Among 11 crystals of three elements, one is sought with an effective electron mass of 1.541 mₑ, within 0.030 mₑ. Since each effective electron mass must be calculated with PBE in GPAW, the candidates are taken one by one. Structural relaxation was carried out beforehand, with PBEsol. The table below lists the band gap of every candidate, taken from earlier calculations.

```json
[
  {"candidate": "Ge2SnN4", "structure": "R3m", "band gap (eV)": 1.01},
  {"candidate": "TlAsI4", "structure": "Cmmm", "band gap (eV)": 0.31},
  {"candidate": "Al7InN8", "structure": "P3m1", "band gap (eV)": 1.46},
  {"candidate": "Li2SnF6", "structure": "P-31m", "band gap (eV)": 5.28},
  {"candidate": "K4Se3S3", "structure": "P1", "band gap (eV)": 0.92},
  {"candidate": "GeSn2N4", "structure": "I-42d", "band gap (eV)": 0.73},
  {"candidate": "Y3ClO4", "structure": "P4/mmm", "band gap (eV)": 1.55},
  {"candidate": "CaSnO3", "structure": "cubic perovskite", "band gap (eV)": 1.81},
  {"candidate": "Zr3HfO8", "structure": "P-4m2", "band gap (eV)": 4.15},
  {"candidate": "SiCO4", "structure": "P1", "band gap (eV)": 6.90},
  {"candidate": "Mg2Pt3O8", "structure": "R-3m", "band gap (eV)": 1.78}
]
```

Among crystals of three elements, a larger band gap has mostly been found together with a larger effective electron mass in earlier results. The search makes use of this.

The first candidate is Y3ClO4, and its effective electron mass comes out as 0.529 mₑ. Too low. We move to a larger band gap and take SiCO4, whose band gap is 6.90 eV. The result is 1.520 mₑ. This crystal is therefore the one that was sought, and the search ends here.